This search looks for the strain along [110] under uniaxial stress at which the uniaxial stress of AuRhPb4 (I422) equals -0.480 GPa, to within 0.100 GPa. All runs are done with PBEsol in VASP 6.6.1. The available settings are -1.6, -0.8, +0.8 and +1.6 %, and no others can be run.

Starting at +1.6 %, the calculation gives 0.932 GPa. The current result is too high, and more stretching needs more tensile stress. The search therefore continues with -0.8 %, which gives -0.520 GPa.

This result is close enough to the target, so no further run is needed. An interpolation between the runs puts exactly -0.480 GPa at about -0.734 %.